### Screening crystals of space group Imm2 that contain phosphorus by formation energy

The question is which of 13 crystals of space group Imm2 that contain phosphorus has a formation energy of 0.26 eV/atom, to within 0.04 eV/atom. We answer it with PBEsol calculations in VASP, one candidate at a time.

We collect the volume per atom of the candidates, taken from earlier calculations, in the following table.

| candidate | volume per atom (Å³) |
|---|---|
| BiP3Te4Se2 | 24.4 |
| Al3AsPN | 17.0 |
| TaNb2P3 | 15.5 |
| NbVAsP | 15.1 |
| Ga5As3P2 | 21.6 |
| Ga3AsPN | 17.6 |
| B5As2P3 | 12.4 |
| In3AsPN | 22.5 |
| Al7GaAs6P2 | 22.3 |
| In2BSb2P | 25.2 |
| GaIn2P3 | 23.5 |
| GaIn4P5 | 24.3 |
| Al3AsP2 | 21.2 |

In earlier results for crystals of space group Imm2 that contain phosphorus, the formation energy is mostly higher where the volume per atom is larger. This guides which candidate we examine next.

1. A first calculation for TaNb2P3 gives -1.07 eV/atom.
2. This is too low, so we turn to a crystal with a larger volume per atom: In2BSb2P, with 25.2 Å³, gives 0.28 eV/atom.

With this result, the search finds the crystal that matches the target of 0.26 eV/atom.